Finding the share of Bi replaced by Sb that gives GaInBiAs (R3m) a desired lattice parameter a

We ask at which share of Bi replaced by Sb the lattice parameter a of GaInBiAs (R3m) reaches 4.3189 Å, within 0.0040 Å, and answer this with PBEsol calculations in VASP 6.6.1. Runs are available at 0, 25, 50, 75 and 100 % and at no other settings.

Beginning at 0 %, we find 4.3916 Å. Because the first run was already at a limit of the range and came out too high, the remaining choices all fall on one side. 50 % was next in line and produced 4.3559 Å. The result moved toward the target without reaching it, so the next run goes further, to 75 %. It yields 4.3338 Å. The linear estimate based on the last two runs is about 92 %. Running at 100 %, the nearest setting on offer, gives 4.3163 Å. The result falls within the tolerance, so this setting is the one we keep.